# Selection of a crystal with a target effective hole mass from crystals of two elements

To find which of 9 crystals of two elements has an effective hole mass of 0.79 mₑ within 0.06 mₑ, calculations with LDA in CP2K were carried out candidate by candidate. Earlier calculations have provided the minimum direct gap for each candidate. These values are given below.

```
candidate        minimum direct gap (eV)
Si11Ge (P3m1)                      1.423
Si13C (R3)                         1.261
SnO2 (rutile)                      1.080
MgO (P4_2/mnm)                     3.208
Sb2O3 (Fd-3m)                      3.177
Si13Sn (R3)                        1.383
SiGe (wurtzite)                    0.593
Si11Ge (P-4m2)                     0.589
CdS (wurtzite)                     0.928
```

For crystals of two elements, earlier results indicate that the effective hole mass is mostly larger where the minimum direct gap is larger. This was taken into account when the candidates were chosen. A value of 0.19 mₑ was obtained for the first candidate, SiGe. Too low a result led to the choice of a crystal with a larger minimum direct gap, namely Si11Ge (P3m1) (1.423 eV), which yielded 0.22 mₑ. This result is too low, so a candidate with a larger minimum direct gap was taken next: Sb2O3, with a minimum direct gap of 3.177 eV. It gave 1.98 mₑ. A minimum direct gap between 1.423 eV and 3.177 eV was indicated for the wanted crystal by the results obtained so far and by the rule that guided the search. No remaining candidate has a minimum direct gap within that range, and the search was concluded with no crystal found after three runs. The closest value among the crystals examined was 0.22 mₑ, for Si11Ge (P3m1).